### Shear modulus of crystals that contain gallium: screening for a target value

A crystal with a shear modulus of 13 GPa (tolerance 3 GPa) is sought among 14 crystals that contain gallium. Each candidate is calculated in turn, using MACE-MPA-0+D3(BJ) in MACE 0.3.16. For reference, the mean nearest-neighbour distance of each candidate, known from previous calculations, is tabulated here.

```
candidate            mean nearest-neighbour distance (Å)
GaInS2 (P3m1)                                     2.4478
ScGaO3 (R32)                                      1.9984
Ga5BN6 (R3)                                       1.7855
Al2GaBSb4 (Pm)                                    2.4770
Ga3In5S8 (P3m1)                                   2.4714
Ga8Te3Se3S2 (P3m1)                                2.4708
Ga3In5Te8 (P3m1)                                  2.7098
ScGa3O6 (R-3)                                     1.9522
AlGaAg2O4 (R-3m)                                  2.0076
Ga2SeS4 (C2/m)                                    2.2948
GaInP2 (P3m1)                                     2.4130
Lu2GaInO6 (P-3m1)                                 2.1383
AlGaIn2Sb3As (Pmm2)                               2.6170
Al3GaIn2N6 (P31m)                                 1.9352
```

In earlier results for crystals that contain gallium, the shear modulus is mostly lower where the mean nearest-neighbour distance is larger. This was taken as a guide for the search among crystals that contain gallium. The search begins with ScGaO3, which gives 79 GPa. This is too high, so a crystal with a larger mean nearest-neighbour distance is taken next: AlGaIn2Sb3As, with 2.6170 Å. It gives 21 GPa. Linear estimate: mean nearest-neighbour distance about 2.7023 Å. The closest remaining candidate is Ga3In5Te8, at 2.7098 Å. Result: 13 GPa. With this result the search ends, since this crystal is the one being looked for.